Dependence of the band gap of Bi4PIO4 (C2/m) on biaxial strain in the (010) plane

The aim was to find the biaxial strain in the (010) plane at which the band gap of Bi4PIO4 (C2/m) reached 0.248 eV, within 0.006 eV. This was determined by calculations with PBEsol in VASP 6.6.1. Runs were possible only at the following settings: -1, 0, +1 and +2 %.

The first run, at +2 %, gave 0.300 eV. Because the opening run sat at an extreme of the range and its result exceeded the target, the search continued from the one side left open. Setting +1 % was tried next and yielded 0.292 eV. Although the previous step moved towards the target, it fell short, and a run at -1 % followed. The result was 0.182 eV. The last two results, joined by a straight line, pointed to roughly +0.2 %. Since 0 % was the nearest available setting, the run was made there, giving 0.250 eV. As this was within the tolerance, the search stopped at that point.